Using LDA in VASP, we calculate the minimum direct gap of 11 films that contain silicon one by one until a value of 3.520 eV, within 0.100 eV, turns up.

Earlier calculations give the following values of mean nearest-neighbour distance for the candidates:

| candidate | crystal structure | film | mean nearest-neighbour distance (Å) |
|---|---|---|---|
| Si15As2N18(0001) | – | 7 Å, As at the surface | 1.7805 |
| LiSi2N3(110) | Cmc2_1 | 4.6 Å | 1.7150 |
| Ti2Ni2SiGe(100) | Pmn2_1 | 3.6 Å | 2.3051 |
| Sc2Si2O7(110) | C2/m | 5.0 Å | 1.6975 |
| SiPbC2(11-20) | P3m1 | 5.1 Å | 1.8405 |
| MgSiO3(001) | Pnma | 9.5 Å | 1.8020 |
| SiGeSnN4(010) | P2_1/m | 7.8 Å | 1.7695 |
| SiO2(001) | P4_32_12 | 8.6 Å | 1.5856 |
| SnSiO4(100) | P-42_1m | 8.9 Å | 1.7886 |
| Si2N2O(010) | Cmc2_1 | 8.2 Å | 1.6412 |
| In2Si2O7(110) | C2/m | 10.3 Å | 1.7155 |

We choose candidates with one rule in mind: in earlier results for films that contain silicon, those with a larger mean nearest-neighbour distance mostly had a smaller minimum direct gap.

We start with SiO2(001). Its minimum direct gap comes out as 3.663 eV. The last value is too high. A larger mean nearest-neighbour distance points to Sc2Si2O7(110), at 1.6975 Å, which gives 3.697 eV. The result for Sc2Si2O7(110) moved away from the target, against the rule of thumb, so the mean nearest-neighbour distance is not all that counts. The search goes on. Since the value exceeded the target, In2Si2O7(110) was chosen for its larger mean nearest-neighbour distance of 1.7155 Å. Its result was 2.570 eV. Because the result is too low, LiSi2N3(110) is calculated next. Its mean nearest-neighbour distance of 1.7150 Å is smaller, and it yields 3.462 eV. The result is close enough to 3.520 eV, so we have found the crystal we were after.